This section determines the pressure for which the phonon-limited resistivity at 300 K of Re (hcp) is 12.5 μΩ cm within 0.1 μΩ cm. All runs use PBEsol in the unnamed plane-wave code. Runs are available at 0, 2.5, 5, 7.5 and 10 GPa and at no intermediate or further settings.

A first run at 10 GPa results in 10.8 μΩ cm.
With the first run at the edge of the range giving too low a value, the search could only move in one direction. 5 GPa was therefore used next and gave 11.6 μΩ cm.
From the last two runs, a linear estimate gives roughly −0.6 GPa. The next run is therefore at 0 GPa, the nearest possible setting, and gives 12.5 μΩ cm.
The target is reached at 0 GPa, where the value is 12.5 μΩ cm.

All runs described above are summarised in the following table in chronological order.

```
pressure (GPa)  resistivity from phonons at 300 K (μΩ cm)
10                                                   10.8
5                                                    11.6
0                                                    12.5
```